This section looks for a crystal among 9 crystals of two elements whose maximum zone-centre phonon frequency without LO shift is 266.6 cm⁻¹, give or take 10.0 cm⁻¹. Candidates are calculated one by one with PW91 in GPAW. The table below summarizes what earlier calculations give for the volume per atom of each candidate.

| candidate | volume per atom (Å³) |
|---|---|
| Fe3Sn (Cu3Au type) | 13.84 |
| Fe3Ge (Cu3Au type) | 12.12 |
| GaSb (wurtzite) | 29.86 |
| YZn (CsCl type) | 22.75 |
| HfO2 (P4_2/nmc) | 11.29 |
| CdSe (wurtzite) | 29.47 |
| PbSe (rock salt) | 29.80 |
| Si2Ge (Imm2) | 21.49 |
| MgF2 (fluorite) | 10.33 |

For crystals of two elements, a larger volume per atom has mostly gone along with a lower maximum zone-centre phonon frequency without LO shift in earlier results. That trend guides which candidate to try.

The first candidate is MgF2, with a maximum zone-centre phonon frequency without LO shift of 386.8 cm⁻¹. That is too high, so we turn to a crystal with a larger volume per atom: Fe3Sn, whose volume per atom is 13.84 Å³. It gives 250.1 cm⁻¹. A linear estimate from the last two results points to a volume per atom near 13.42 Å³. The nearest remaining candidate is Fe3Ge, at 12.12 Å³, which yields 272.8 cm⁻¹. This crystal fits the target of 266.6 cm⁻¹, which ends the search.